The question addressed here is at which share of Ga replaced by Al the formation energy of Ga3InSbAs3 (Cm) comes to −0.2385 eV/atom, allowing a deviation of 0.0030 eV/atom. Calculations with SevenNet-l3i5+D3(BJ), run in SevenNet, are used to answer it. The settings available for runs are 0, 33.3, 66.7 and 100 %, and each run uses exactly one of them.

The initial run is made at 0 % and gives −0.2089 eV/atom. The search began at one end of the settings, where the result turned out too high. Only one direction was left open after that, and the following run, at 33.3 %, gave −0.2163 eV/atom. The last step went in the right direction but not far enough, so the next run is made further on, at 66.7 %, and gives −0.2376 eV/atom. This is within the tolerance of the target, so the search ended here after three runs.

The table below lists every run described above in the order in which it was carried out.

```
share replaced (%),formation energy (eV/atom)
0,-0.2089
33.3,-0.2163
66.7,-0.2376
```